### Finding the biaxial strain in the (010) plane that gives Zn7HgTe8 (Pm) a chosen band gap

We want the band gap of Zn7HgTe8 (Pm) to equal 0.55 eV, within 0.02 eV. The setting we vary is the biaxial strain in the (010) plane. Each run is an LDA calculation in SIESTA 5.4.2. Before these calculations, the structures were relaxed. The method used for that step was r2SCAN. Keep in mind that only a few settings are available. They are -1.5, 0, +1.5 and +3 %.

First we try 0 %. We obtain 0.73 eV. The target is lower than this. With only one run, the direction is unknown. So we also calculate at +3 %, which yields 0.35 eV. From the last two runs, a linear estimate gives about +1.4 %. The nearest available setting is +1.5 %. It yields 0.54 eV. +1.5 % is the answer. It gives 0.54 eV, which meets the target of 0.55 eV. This took three runs.

The next table repeats each run from the steps above. The rows follow the order of the runs.

\begin{tabular}{lr}
\hline
strain (\%) & band gap (eV) \\
\hline
0 & 0.73 \\
3 & 0.35 \\
1.5 & 0.54 \\
\hline
\end{tabular}